The mean nearest-neighbour distance of Sn4Se3S5 (single layer) should come to 2.54 Å (tolerance 0.01 Å). The share of Sn replaced by Ge is varied, and each setting is calculated with PBEsol in GPAW. The available settings are 0, 25, 50, 75 and 100 %, and no others can be run.

At 100 % the result is 2.43 Å.

First run used the outermost setting, and the value was too low. That leaves settings on one side only. Next: 75 %, which gives 2.46 Å.

Straight-line estimate: 8 %. The run at 0 %, nearest to it, yields 2.60 Å.

Drawing a straight line through the two latest results points to roughly 32 %. At 25 %, the nearest setting, the value is 2.54 Å.

Target reached, and the search ends after four runs.

In the order they were carried out, the runs were as follows.

| share replaced (%) | mean nearest-neighbour distance (Å) |
|---|---|
| 100 | 2.43 |
| 75 | 2.46 |
| 0 | 2.60 |
| 25 | 2.54 |